This search examines 15 crystals that contain tin for a band gap of 2.612 eV, with a tolerance of 0.100 eV. Each candidate is calculated individually with PBEsol, using GPAW 26.7.0.

The mean atomic mass of each candidate is already known and is listed below.

<table>
<tr><th>candidate</th><th>mean atomic mass (u)</th></tr>
<tr><td>AuSn (P4/mmm)</td><td>157.84</td></tr>
<tr><td>GeSnO4 (I-4)</td><td>42.56</td></tr>
<tr><td>Mg4HfSi2SnN8 (P1)</td><td>35.17</td></tr>
<tr><td>LiAuSn2 (P-3m1)</td><td>110.33</td></tr>
<tr><td>Ag3Sn (P-3m1)</td><td>110.58</td></tr>
<tr><td>MnCoSn2O6 (R3)</td><td>44.73</td></tr>
<tr><td>Si2SnCO8 (Pmmm)</td><td>26.24</td></tr>
<tr><td>HfSn3O8 (Immm)</td><td>55.22</td></tr>
<tr><td>AgAu2Sn (Pmm2)</td><td>155.13</td></tr>
<tr><td>SrZr2SnO6 (P4/mmm)</td><td>48.48</td></tr>
<tr><td>Sc2SiSnO7 (Cm)</td><td>31.70</td></tr>
<tr><td>SiSnS3 (R3c)</td><td>48.59</td></tr>
<tr><td>Mg2CdSnSe4 (P4/mmm)</td><td>74.45</td></tr>
<tr><td>HfCd2Cu4SnS8 (Amm2)</td><td>64.54</td></tr>
<tr><td>HfSiSn2O8 (C2/m)</td><td>47.67</td></tr>
</table>

Among crystals that contain tin, a higher mean atomic mass has in earlier results mostly gone with a smaller band gap, and the selection is guided accordingly.

For Sc2SiSnO7, the first candidate, the band gap comes out as 3.895 eV.

This is too high, so a crystal with a higher mean atomic mass is taken next. The choice is HfCd2Cu4SnS8, with a mean atomic mass of 64.54 u, and it gives 0.386 eV.

A linear estimate from the last two results places the target near a mean atomic mass of 43.71 u. The nearest remaining candidate is MnCoSn2O6, with 44.73 u, which yields 0.000 eV.

With MnCoSn2O6, the result moves in the opposite direction to that suggested by the rule of thumb. The mean atomic mass is clearly not all that counts, and the search continues with the remaining candidates. As the result falls short of the target, the next candidate should have a lower mean atomic mass. Mg4HfSi2SnN8, at 35.17 u, is chosen and yields 2.609 eV.

The search among the crystals is therefore complete, with this crystal meeting the target of 2.612 eV.